Which of these 11 crystals of space group Imm2 has a minimum direct gap of 0.768 eV, within 0.050 eV? We find out by calculating one candidate after another with optB88-vdW in CP2K. From earlier calculations, the formation energy of each candidate is already known:

```
candidate   formation energy (eV/atom)
W2TeSe3                         −0.378
Ge3PbSe2S2                      −0.416
YScGaN3                         −1.340
Ge3SnSe2S2                      −0.389
WMo3S8                          −1.071
InB3N4                          −0.192
YScAlN3                         −1.698
WMo3Te8                         −0.141
TaReMo2S8                       −1.133
Si2Ge3Sn                         0.062
AlB3N4                          −1.043
```

Earlier results on crystals of space group Imm2 link the two properties. Where the formation energy is higher, the minimum direct gap is mostly smaller, and this guides which candidate to try. Starting with YScAlN3, we get a minimum direct gap of 1.214 eV. Too high. So next a crystal with a higher formation energy: YScGaN3, whose formation energy is −1.340 eV/atom. It gives 1.648 eV. That is further off, although the formation energy of YScGaN3 pointed the other way. So the formation energy is only a guide. The search continues. Since that is too high, we pick a crystal with a higher formation energy, namely Ge3PbSe2S2 at −0.416 eV/atom. It gives 0.759 eV. This crystal meets the condition, and the search ends here.